Our goal is a crystal with a maximum atomic spin moment of 7.10 μB, within 0.20 μB, chosen from 9 crystals of space group Cmcm that contain palladium. The calculations use PBE+U in VASP, and we run them for one candidate at a time. The table below lists the volume per atom of each candidate, known from earlier calculations.

| candidate | volume per atom (Å³) |
|---|---|
| GdPdPb2 | 26.3 |
| K3NiPdO4 | 17.8 |
| Rb3MnPdO4 | 20.1 |
| Na3NiPdO4 | 14.0 |
| GdCd4Pd | 23.2 |
| Na3MnPdO4 | 15.1 |
| K3MnPdO4 | 18.4 |
| EuCd4Pd | 24.7 |
| K3CoPdO4 | 17.8 |

Among crystals of space group Cmcm that contain palladium, a larger volume per atom mostly goes together with a larger maximum atomic spin moment, as earlier results show. This gives us a useful hint for choosing the next candidate.

To begin, we calculate EuCd4Pd and obtain a maximum atomic spin moment of 6.75 μB.

Too low, so next comes GdPdPb2 with a larger volume per atom of 26.3 Å³, giving 6.95 μB.

This matches the target of 7.10 μB, so this crystal is the one we were looking for. The search took two runs.